The target was an elastic constant C11 of 165.5 GPa, with a tolerance of 10.0 GPa, and the candidates were 11 crystals that contain oxygen. Each run used PBEsol in the unnamed plane-wave code and covered a single candidate.

From earlier calculations, the volume per atom was available for all candidates, as shown here.

| candidate | structure | volume per atom (Å³) |
|---|---|---|
| NbO2 | rutile | 11.7 |
| La2O3 | P-4m2 | 18.2 |
| NaCoO2 | R-3m | 9.3 |
| TaCuO3 | R-3c | 10.9 |
| Zr3O2 | R-3c | 14.0 |
| YScO3 | R32 | 12.9 |
| Sr4CaO5 | I4/m | 16.2 |
| CrReO4 | P-43m | 13.4 |
| TiBiO3 | cubic perovskite | 12.0 |
| Mg2Sc6O | Fm-3m | 20.3 |
| ScGaCu2O4 | P-3m1 | 11.7 |

Earlier data on crystals that contain oxygen showed a larger volume per atom mostly paired with a lower elastic constant C11. The next candidate was chosen with this in mind.

1. Starting with Mg2Sc6O, we found an elastic constant C11 of 102.3 GPa.
2. Since the value was below the target, the search moved to a smaller volume per atom with La2O3, at 18.2 Å³, which gave 168.8 GPa.

This crystal fell within the tolerance, so the search was complete after two runs.